**The pressure at which ZrHfO4 (Pc) reaches a target change in volume per atom**

We determine the pressure for which the change in volume per atom of ZrHfO4 (Pc) equals −10.083 % within 0.400 %, and we do so by running PET-OMAD-S calculations in UPET 0.3.1. Only the settings 4, 8, 12 and 16 GPa are open to us for calculations.

The first run, at 12 GPa, gives −7.641 %. Because the result is too high and one run gives no direction, we add a run at 16 GPa, which yields −9.870 %. This lies within the tolerance of the target, so the search ends after two runs.